Which of the 13 crystals that contain barium has a formation energy of -2.018 eV/atom, to within 0.100 eV/atom? Calculations with LDA in GPAW answer this, taking one candidate at a time.

The volume per atom of each candidate is known from earlier calculations and is listed below.

```
candidate,structure,volume per atom (Å³)
Ba2ZrO4,I4/mmm,16.169
Ba2TiSnO6,Fm-3m,12.918
BaAgAs,P-6m2,26.110
BaZr2PbO6,P4/mmm,13.960
Ba2AgAuBi2,P-6m2,30.812
BaPb2P2,P-3m1,29.019
BaZn2As2,Pnma,21.713
BaCaHf2O6,P4/mmm,13.599
BaSrTaAlO6,F-43m,11.859
Ba2InSbO6,P4/mmm,13.879
BaCuTeF,P4/nmm,21.333
Ba3Pb2,P4_32_12,37.962
CsBa2,P6_3/mmc,67.463
```

The choice is guided by earlier results for crystals that contain barium, in which a larger volume per atom was mostly accompanied by a higher formation energy. The first run, on Ba2InSbO6, yields -2.444 eV/atom. Too low. Next: Ba2ZrO4, with a larger volume per atom (16.169 Å³). Result: -3.451 eV/atom. The result for Ba2ZrO4 moved away from the target, contrary to the rule of thumb, so the volume per atom does not determine the outcome alone. The search continues. Since the value lies below the target, Ba2AgAuBi2 is chosen for its larger volume per atom of 30.812 Å³. It yields -0.756 eV/atom. A linear estimate gives about 23.955 Å³ for the volume per atom required. Among the candidates not yet calculated, BaAgAs is closest at 26.110 Å³. Its result is -0.790 eV/atom. Too high. Next: BaCuTeF, with a smaller volume per atom (21.333 Å³). Result: -2.016 eV/atom. This is the crystal sought. The search is complete after five runs.